# Screening crystals that contain iron for a given net spin moment per atom

Which of 16 crystals that contain iron has a net spin moment per atom of 0.626 μB, within 0.060 μB? The net spin moment per atom is calculated for one candidate at a time, with PBE in SIESTA. The crystal structures had been relaxed with PBEsol before these calculations.

Earlier calculations provide the density of states near the Fermi level of all candidates. They are collected in the table below.

| candidate | structure | DOS within 0.2 eV of the Fermi level (states/eV per atom) |
|---|---|---|
| Sr2FeWO6 | Fm-3m | 0.189 |
| Fe2Ni | CdI2 type | 1.143 |
| FeCoNi | Imm2 | 1.071 |
| MnFeNiPt | P4mm | 0.682 |
| FeCo2Ni | P-6m2 | 1.048 |
| FeRuBi2O6 | P4/mmm | 0.410 |
| FeCoPt | Imm2 | 1.063 |
| FeMoSi2 | P2_1 | 0.755 |
| MnFeCoPd | Pmmm | 1.439 |
| LaFeO3 | R-3c | 0.515 |
| FePt | Imm2 | 0.720 |
| Fe3Ni2Rh | P3m1 | 0.802 |
| FeNi3Ir3Ge | P4mm | 0.996 |
| LaFeO3 | cubic perovskite | 0.447 |
| Fe3CoNiPd | P4mm | 0.944 |
| FeCoCuPd | Pmmm | 0.797 |

For crystals that contain iron, earlier results link a higher density of states near the Fermi level with a larger net spin moment per atom in most cases. The choice of the next candidate followed this rule.

The search begins with Sr2FeWO6, which gives 0.400 μB. This is too low. A crystal with a higher density of states near the Fermi level is next. This is FeRuBi2O6, with a density of states near the Fermi level of 0.410 states/eV per atom. It gives 0.551 μB. A straight line through the last two results puts the target at a density of states near the Fermi level of about 0.520 states/eV per atom. Of the remaining candidates, LaFeO3 (R-3c) comes nearest, with 0.515 states/eV per atom. It gives 0.622 μB. This crystal is the one sought. The search needed three runs in total.